Task: search 10 crystals of space group Aem2 that contain selenium for a bulk modulus of 52.49 GPa within 0.80 GPa, running PET-OMat-S in UPET 0.3.1 for one candidate at a time. Start from formation energy, known for each candidate from earlier calculations.

| candidate | formation energy (eV/atom) |
|---|---|
| CuAgHgGeSe4 | -0.19 |
| TiZnCu2Se2S2 | -0.61 |
| GaCuSiSe4 | -0.41 |
| CdAg2SnSe4 | -0.29 |
| ZrZnCu2Se4 | -0.58 |
| Ag2HgGeTe3Se | -0.14 |
| Zn4TeSe2S | -0.65 |
| In2CuAgSe4 | -0.40 |
| CdAg2SnTe2Se2 | -0.23 |
| BeCu2SnSe4 | -0.34 |

For crystals of space group Aem2 that contain selenium, earlier results show that those with a higher formation energy mostly have a lower bulk modulus, so the choice follows formation energy. First, CdAg2SnTe2Se2. Its bulk modulus comes out as 37.32 GPa. Since the value is too low, ZrZnCu2Se4 follows, its formation energy being lower at -0.58 eV/atom. It yields 52.78 GPa. Its value matches 52.49 GPa within the tolerance, so this is the crystal looked for.